At which biaxial strain in the (11-20) plane does the mean nearest-neighbour distance of ZnHgS2 (P3m1) reach 2.3990 Å? A deviation of 0.0020 Å is allowed. The runs use Stillinger-Weber in LAMMPS. The settings at which a calculation may be performed are restricted to -1, 0, +1 and +2 %.

The search begins at −1 %. There the value is 2.3776 Å.

So far the result was too low. It is known that stretching a crystal usually moves its atoms apart. That pointed to +1 % as the next setting. The run gave 2.3945 Å.

A straight line through the last two runs reaches the target at about +1.5 %. The nearest available setting is +2 %. It gives 2.4029 Å.

Here the search stops without success. The results for +1 % and +2 % lie on either side of 2.3990 Å. No setting sits between these two. Neither result falls within the tolerance. Of the two, +2 % is closer, giving 2.4029 Å. A linear estimate places the target near +1.5 %.